The target is a lattice parameter b of 3.782 Å for AlGa2N3 (Pm), with a tolerance of 0.030 Å, and the setting to be varied is the share of N replaced by As. The calculations are done with PBEsol in the unnamed plane-wave code. Runs can be carried out only at 0, 66.7, 83.3 and 100 %, so the answer has to be found among these settings.

The search begins at 66.7 %, where the result is 3.705 Å.

Because the result is too low and a single run cannot reveal the direction to take, a further calculation follows at 100 %. It gives 4.006 Å.

The target is enclosed by the runs at 66.7 % and 100 %. A calculation at 83.3 %, which lies between them, gives 3.855 Å.

Between the neighbouring settings 66.7 % and 83.3 %, the result passes through the target of 3.782 Å, but neither setting itself lies within the tolerance. A straight line between their results suggests the target would be reached at about 75 %. The closest actual result is that of 83.3 %, namely 3.855 Å.